Which of 10 crystals that contain titanium has an effective electron mass of 0.67 mₑ, within 0.02 mₑ? The effective electron mass is calculated with PBE in VASP 6.6.1, one candidate at a time.

Each candidate's band gap is available from earlier work, summarised here:

<table>
<tr><th>candidate</th><th>band gap (eV)</th></tr>
<tr><td>BaCa3Ti4O12 (Im-3m)</td><td>1.814</td></tr>
<tr><td>TiGeO4 (Pmmm)</td><td>1.298</td></tr>
<tr><td>SrTiSnPbO6 (P4_2/mmc)</td><td>2.474</td></tr>
<tr><td>BaSrTi2O6 (Fm-3m)</td><td>1.749</td></tr>
<tr><td>Zr2HfTiO8 (Cm)</td><td>2.841</td></tr>
<tr><td>Ba2SrZrTi2O9 (Cmmm)</td><td>2.078</td></tr>
<tr><td>Ti3CO8 (P3m1)</td><td>2.672</td></tr>
<tr><td>BaCaTiSnO6 (I-4)</td><td>2.672</td></tr>
<tr><td>HfTiSi2C4 (P3m1)</td><td>1.016</td></tr>
<tr><td>Ba2SrHfTi2O9 (Cmmm)</td><td>2.113</td></tr>
</table>

Previous results for crystals that contain titanium point to a simple pattern. Where the band gap is larger, the effective electron mass is mostly larger as well, and the search follows that.

1. The search opens with TiGeO4, and the result is 0.47 mₑ.
2. That is too low, so a crystal with a larger band gap is next: BaSrTi2O6, whose band gap is 1.749 eV. It gives 0.58 mₑ.
3. A linear estimate from the last two results points to a band gap of about 2.118 eV. The closest remaining candidate is Ba2SrHfTi2O9 (2.113 eV), which gives 0.71 mₑ.
4. The last two results, taken on a straight line, suggest a band gap of roughly 2.001 eV. Nearest to that among the rest is Ba2SrZrTi2O9 (2.078 eV), giving 0.66 mₑ.

That matches 0.67 mₑ closely enough, so this crystal is the one.